## Matching a wanted band gap among crystals that contain calcium

Which of 12 crystals that contain calcium has a band gap of 3.984 eV, within 0.200 eV? To answer this, the candidates are calculated one at a time with PBE0@PBE in GPAW. The crystal structures had been relaxed with PBEsol before these calculations.

The mean atomic mass is already known for all candidates. It is given in the table below.

<table>
<tr><th>candidate</th><th>structure</th><th>mean atomic mass (u)</th></tr>
<tr><td>CaBr2</td><td>Pnnm</td><td>67</td></tr>
<tr><td>CaY4CdSe8</td><td>F-43m</td><td>81</td></tr>
<tr><td>Ca4Sb2O</td><td>I4/mmm</td><td>60</td></tr>
<tr><td>Sr2Ca2Al6O13</td><td>Fmm2</td><td>27</td></tr>
<tr><td>SrCaHf2O6</td><td>Amm2</td><td>58</td></tr>
<tr><td>SrCaO2</td><td>Pnma</td><td>40</td></tr>
<tr><td>Ca4Te3Se</td><td>Pm-3m</td><td>78</td></tr>
<tr><td>SrCaO2</td><td>P-6m2</td><td>40</td></tr>
<tr><td>CaLi2SiO4</td><td>P3_121</td><td>18</td></tr>
<tr><td>Sr2CaTeO6</td><td>C2/m</td><td>44</td></tr>
<tr><td>CaY2Se4</td><td>spinel</td><td>76</td></tr>
<tr><td>Sr2CaWO6</td><td>Fm-3m</td><td>50</td></tr>
</table>

Among crystals that contain calcium, the mean atomic mass and the band gap mostly move in opposite directions. So a higher mean atomic mass points to a smaller band gap. This guides the next choice. The first candidate is CaBr2. Its band gap comes out as 6.764 eV. The value is too high. So the search moves to a higher mean atomic mass. The next candidate is CaY4CdSe8 (81 u), which gives 2.890 eV. Since this is too low, CaY2Se4 is chosen next. Its mean atomic mass, 76 u, is lower. It gives 3.847 eV. That matches the target. No further crystal needs to be checked.